Here we look for the biaxial strain in the (11-20) plane at which the in-plane stress of Mn2CoNiSb2 (R3m) equals 3.100 GPa, within 0.300 GPa, based on MACE-MPA-0 calculations in MACE. Runs are available only at the following settings: -1.6, -0.8, +0.8 and +1.6 %.

A first run at −1.6 % yields −3.755 GPa. So far the result is too low. It is known that more stretching needs more tensile stress, which points the search toward −0.8 %. That run gives −1.796 GPa. Going the same way a bit further, the run at +0.8 % gives 1.640 GPa. From a straight line through the two latest results, the target should be reached at roughly +1.48 %. At +1.6 %, the nearest setting available, the result is 3.113 GPa. That is within the tolerance, so the search ends here.

Each run described above appears in the table below, in the order in which it was carried out.

| strain (%) | in-plane stress (GPa) |
|---|---|
| −1.6 | −3.755 |
| −0.8 | −1.796 |
| 0.8 | 1.640 |
| 1.6 | 3.113 |